### Search among crystals that contain gallium for a target minimum direct gap

The aim of this search is a minimum direct gap of 1.27 eV within 0.06 eV among 14 crystals that contain gallium. The minimum direct gap of each candidate was calculated individually with LAK in VASP 6.6.1. The crystal structures had been relaxed with PBE+D3(BJ) before these calculations. Each candidate's mean atomic mass is known in advance, as shown in the table below.

```
candidate,structure,mean atomic mass (u)
GaIn3TeSe3,Cm,97.3
Ga3InSe4,P3m1,80.0
GaTlSe2,P-6m2,108.0
Ga3InTe4,P3m1,104.3
GaAgH4O4,P2/m,24.6
GaInSe2,P-6m2,85.6
Ga4Te2SeS,P3m1,80.6
Ga2Sb2Te3S3,Cm,86.2
GaIn3TeSe3,P3m1,97.3
TaGaCl8,P2,53.4
Ga4TeSeS2,P3m1,68.7
Ga2TeSe,P-3m1,86.5
GaBiTeSe2,R3m,112.8
Ga2SeS,P6_3mc,62.6
```

Among crystals that contain gallium, a higher mean atomic mass has mostly gone with a smaller minimum direct gap in earlier results, and I chose candidates accordingly.

1. Starting with Ga2Sb2Te3S3, I obtain 0.64 eV.
2. The value is below the target. Moving to a lower mean atomic mass, I calculated Ga2SeS, whose mean atomic mass is 62.6 u, and found 2.03 eV.
3. Linearly, the last two results suggest a mean atomic mass of roughly 75.5 u. The nearest remaining candidate, Ga3InSe4 (80.0 u), gives 1.45 eV.
4. A straight line through the last two results puts the target at a mean atomic mass of about 85.4 u. Of the remaining candidates, GaInSe2 comes nearest (85.6 u), and it gives 1.27 eV.

This crystal is therefore the one I was looking for.